### Looking through films that contain strontium for a given surface energy

The question is which of 10 films that contain strontium has a surface energy of 0.45 J/m², within 0.03 J/m². I calculated the surface energy for one candidate at a time, with PET-MAD-S 1.6 in UPET 0.3.1. The mean nearest-neighbour distance of every candidate is already known from earlier calculations. I have listed them below.

```
candidate	crystal structure	film	mean nearest-neighbour distance (Å)
SrWO4(001)	I4_1/a	11.8 Å	1.9112
SrCaCu2Sb2(11-20)	P-3m1	4.5 Å	2.6472
Sr2N(11-20)	R-3m	9.6 Å	2.4154
Sr2ZrTiO6(100)	I4/m	5.6 Å	2.0165
Sr2ClF3(11-20)	R3m	6.3 Å	2.4314
SrCd2Sb2(11-20)	P-3m1	4.7 Å	2.9143
SrF2(111)	fluorite	10.0 Å	2.4856
SrSnSe2(11-20)	R-3m	4.4 Å	2.7488
SrPd2P2(100)	I4/mmm	8.4 Å	2.4791
Sr2TiSnO6(100)	I4/m	8.5 Å	2.0391
```

Earlier results tell us something about films that contain strontium. When the mean nearest-neighbour distance is larger, the surface energy is mostly lower. I relied on that.

SrSnSe2(11-20) came first. Its surface energy is 0.34 J/m². The result is below the target. I moved to a crystal with a smaller mean nearest-neighbour distance, SrF2(111) with 2.4856 Å. It comes out at 0.45 J/m². So this is the crystal that meets 0.45 J/m².